### A target maximum zone-centre phonon frequency without LO shift among crystals that contain sulfur

This brief searches 10 crystals that contain sulfur for a maximum zone-centre phonon frequency without LO shift of 345.2 cm⁻¹ within 7.0 cm⁻¹. Candidates are calculated one by one with PET-MAD-S 1.6 in UPET.

Earlier calculations supply the bulk modulus for the candidates, tabulated here.

| candidate | bulk modulus (GPa) |
|---|---|
| Zn3CdSeS3 (Cm) | 67.0 |
| Zn5Cd2S7 (R3m) | 69.1 |
| CaPb3Se2S2 (P4/mmm) | 54.6 |
| Ge3SeS2 (P-3m1) | 57.1 |
| In2TeS (R-3m) | 48.8 |
| Hf2Pt2SeS7 (Cm) | 43.5 |
| Ge2Sn2Se3S (R-3m) | 55.6 |
| Hg2SeS (Cm) | 50.0 |
| CaMgS2 (P4/mmm) | 67.5 |
| Zn4CdS5 (R3m) | 70.5 |

Earlier results suggest that, within crystals that contain sulfur, the maximum zone-centre phonon frequency without LO shift is mostly higher where the bulk modulus is higher. This informs the next choice. The search starts with CaPb3Se2S2, which gives 164.6 cm⁻¹. The result falls short, so a higher bulk modulus is tried: Zn4CdS5, at 70.5 GPa, gives 346.0 cm⁻¹. Close enough to 345.2 cm⁻¹, so this crystal is the one looked for.